Screening of crystals of space group I4_1/amd for a target formation energy

This section searches 13 crystals of space group I4_1/amd for a formation energy of -2.18 eV/atom within 0.08 eV/atom, calculating one candidate at a time with PBEsol in VASP. For each candidate, the table below gives the volume per atom obtained in previous calculations.

\begin{tabular}{lr}
\hline
candidate & volume per atom (Å³) \\
\hline
CaCrSe4 & 27.2 \\
NaMo2O4 & 11.5 \\
InPO4 & 11.1 \\
LiFeS2 & 14.3 \\
Bi2Se & 31.3 \\
HfTiSe4 & 25.1 \\
Si2C & 12.9 \\
Li2AgSn2 & 20.5 \\
HfTiS4 & 21.6 \\
V2ZnO4 & 10.3 \\
HfTiO4 & 12.0 \\
EuVSe4 & 28.0 \\
ZrHfN2 & 11.6 \\
\hline
\end{tabular}

The selection relies on a trend found earlier for crystals of space group I4_1/amd: a larger volume per atom mostly accompanies a higher formation energy.

LiFeS2 is calculated first and gives -0.66 eV/atom. This is too high, so a crystal with a smaller volume per atom is taken next: V2ZnO4, with a volume per atom of 10.3 Å³. It gives -2.13 eV/atom. Since this crystal matches the target of -2.18 eV/atom, the search concludes with it.